The aim is to find, among 16 crystals that contain aluminium, a crystal whose effective electron mass is 0.398 mₑ within 0.008 mₑ. Each candidate is calculated in turn with optB88-vdW in SIESTA. The calculations start from structures already relaxed with PBEsol.

The table lists the band gap for each candidate, taken from earlier calculations.

| candidate | structure | band gap (eV) |
|---|---|---|
| AlInS3 | C2/m | 1.057 |
| AlInO3 | R3c | 2.550 |
| AlInO3 | C2/m | 2.155 |
| AlGa3In2N6 | P31m | 1.399 |
| Al2GaN3 | P3m1 | 3.137 |
| AlGaIn2O6 | P-6m2 | 1.824 |
| AlGa2In2P5 | Imm2 | 1.346 |
| LuYAl2O6 | P-3m1 | 3.714 |
| AlGaIn2O6 | R3 | 2.234 |
| AlInAs2 | P3m1 | 0.544 |
| Mg2AlIn3O8 | R-3m | 2.213 |
| AlIn3Cd2O8 | R-3m | 1.239 |
| Sc2Al2InN5 | I4/mmm | 0.811 |
| Ba4AlGa3Si4H4 | P3m1 | 0.505 |
| AlIn4N5 | R-3m | 0.703 |
| Al4As3P | R3m | 1.517 |

For crystals that contain aluminium, earlier results show that the effective electron mass is mostly larger when the band gap is larger, so the next candidate is chosen with that in mind.

1. The first calculation, for AlGa2In2P5, gives 0.146 mₑ.
2. Since the value is too low, LuYAl2O6 follows, with its larger band gap of 3.714 eV. The result is 0.394 mₑ.

Its result matches the target of 0.398 mₑ within the tolerance, and the search stops after two runs.